Which pressure gives MgZnBrN (R3m) a lattice parameter a of 3.3390 Å? The tolerance is 0.0008 Å. Runs with r2SCAN+rVV10 in VASP settle this. Runs are available only at the following settings: 0, 0.5, 1 and 1.5 GPa.

Run one is at 0.5 GPa. It gives 3.3445 Å.

The result up to now is too high. The relevant fact is that pressure usually shortens the lattice parameters. This points toward 1 GPa. At 1 GPa the value is 3.3391 Å. The result at 1 GPa is 3.3391 Å. This satisfies the target of 3.3390 Å. The search took two runs.